Which of 11 films with (11-20) faces reaches a surface energy of 0.858 J/m², within 0.100 J/m²? Each candidate is calculated in turn with PET-OMAD-S in UPET.

The following table gives, for each candidate, the mean nearest-neighbour distance obtained in earlier calculations.

<table>
<tr><th>candidate</th><th>crystal structure</th><th>film</th><th>mean nearest-neighbour distance (Å)</th></tr>
<tr><td>ZrHfN2(11-20)</td><td>P-6m2</td><td>9.4 Å</td><td>2.161</td></tr>
<tr><td>Ge2SnSe2S(11-20)</td><td>P3m1</td><td>5.9 Å</td><td>2.498</td></tr>
<tr><td>CuPt(11-20)</td><td>R-3m</td><td>9.6 Å</td><td>2.568</td></tr>
<tr><td>TaNbC2(11-20)</td><td>P-6m2</td><td>7.6 Å</td><td>2.133</td></tr>
<tr><td>KLuS2(11-20)</td><td>R-3m</td><td>6.0 Å</td><td>2.711</td></tr>
<tr><td>Al2In3P5(11-20)</td><td>R3m</td><td>6.1 Å</td><td>2.413</td></tr>
<tr><td>LaSeF(11-20)</td><td>P6_3/mmc</td><td>4.2 Å</td><td>2.545</td></tr>
<tr><td>TaNbP2(11-20)</td><td>P-6m2</td><td>8.2 Å</td><td>2.480</td></tr>
<tr><td>TiNbC2(11-20)</td><td>R-3m</td><td>7.7 Å</td><td>2.097</td></tr>
<tr><td>TiWC(11-20)</td><td>P3m1</td><td>4.5 Å</td><td>2.041</td></tr>
<tr><td>Ag2PdSn(11-20)</td><td>P3m1</td><td>4.6 Å</td><td>2.666</td></tr>
</table>

Among films with (11-20) faces, a larger mean nearest-neighbour distance has mostly come with a lower surface energy in earlier results, which guides the selection. Starting with KLuS2(11-20), the result is 0.736 J/m². The result is too low, which points to a smaller mean nearest-neighbour distance. The next candidate is therefore Ag2PdSn(11-20), with a mean nearest-neighbour distance of 2.666 Å, and it gives 0.868 J/m². The result meets the target of 0.858 J/m² within the tolerance, so this is the crystal sought.